I wanted to find the strain along a shortest lattice vector under uniaxial stress at which MoTeS (single layer) has a band gap of 1.023 eV (tolerance 0.009 eV), so I ran Quantum ESPRESSO with PBE at several settings. The settings available to me are -1, 0, +1 and +2 %, and nothing in between.

My first run, at 0 %, gave 0.969 eV. This was too low. To see which way the value moves, I ran +2 % as well and got 0.841 eV.

Following a straight line through the last two results, I expected the target near -0.8 %. So I tried -1 %, the nearest setting, and got 1.019 eV. This is close enough to 1.023 eV, and the search ended with that run.